Matching a prescribed mean nearest-neighbour distance within crystals that contain hafnium

Among 11 crystals that contain hafnium, one with a mean nearest-neighbour distance of 2.309 Å within 0.007 Å is sought. Candidates are calculated one after another using SevenNet-l3i5 in SevenNet 0.13.0. The table below lists the candidates together with their known mean atomic mass.

```
candidate,mean atomic mass (u)
HfWMo2N4 (P2/m),76.28
Y2Hf2O7 (Fd-3m),58.80
Ba3HfTi2O9 (Amm2),55.35
HfNbCN (P2/m),74.35
Ca2HfTeO6 (C2/m),48.22
SrHfTiPbO6 (Pmmm),61.72
Hf2RuN3 (P-3m1),83.35
Hf3SiO8 (P2/m),57.63
RbHf2AlS5O (Amm2),64.57
SrHfO3 (P4/mbm),62.82
Zr2Hf2TiS10 (R-3m),60.53
```

In earlier work on crystals that contain hafnium, crystals with a higher mean atomic mass were mostly found to have a larger mean nearest-neighbour distance. The search uses this tendency to select candidates.

1. Calculated first, Ba3HfTi2O9 has a mean nearest-neighbour distance of 2.142 Å.
2. As the result falls short of the target, the next candidate has a higher mean atomic mass. This is RbHf2AlS5O, at 64.57 u, which gives 2.311 Å.

The result matches the target of 2.309 Å within the tolerance, so this is the crystal that was looked for.